Using HSE06 in PySCF, we look for the biaxial strain in the (111) plane at which the band gap of CdTe (zinc blende) comes to 1.203 eV, with a tolerance of 0.010 eV. Before these calculations, we relax the crystal structures with PBEsol. Only the settings 0, +0.75, +1.5 and +2.25 % are open to us for calculations.

We begin with a run at +0.75 %, which gives 1.355 eV. The value lies above the target. Since a single run does not tell us the direction, we try +1.5 % next and obtain 1.275 eV.

Drawing a straight line through the last two results, we place the target at about +2.17 %. At +2.25 %, the nearest setting we can use, the result is 1.202 eV. The search stops here, with three runs in total, because this value matches 1.203 eV closely enough.